## Search over biaxial strain in its plane for a chosen film height in ZrHfSnSe6 (single layer)

Aim: find the biaxial strain in its plane at which ZrHfSnSe6 (single layer) has a film height of 3.04 Å, within 0.01 Å. Calculations with MACE-MPA-0 in MACE 0.3.16. Runs can be set up at 0, +1.5, +3 and +4.5 %. Intermediate settings are not possible.

At 0 % the first run gives 3.14 Å. The starting setting was the end of the available range, and its value was too high. The search can move in one direction only. Next: +3 %, giving 3.04 Å. That meets the target 3.04 Å within tolerance. Search stopped after two runs.